This section seeks the biaxial strain in the (001) plane for which AlN (rock salt) attains a volume per atom of 7.84 Å³, allowing a deviation of 0.01 Å³. The volume per atom is calculated with PET-MAD-S 1.6+D3(BJ) using UPET. Runs were possible at -3, -2, -1 and 0 % only, and the discussion below is confined to these settings.

At -1 %, the initial calculation yields a value of 8.03 Å³. At -2 %, the calculation gives 7.93 Å³. This setting was selected because the preceding value was too high and because stretching a crystal usually gives it more volume. A linear estimate based on the last two runs places the target near -2.9 %. The closest setting that can be used is -3 %, and there the result is 7.84 Å³. This lies within the tolerance, and the search therefore ends after three runs.

In summary, the complete sequence of runs is set out in the following table.

```
strain (%)  volume per atom (Å³)
-1                          8.03
-2                          7.93
-3                          7.84
```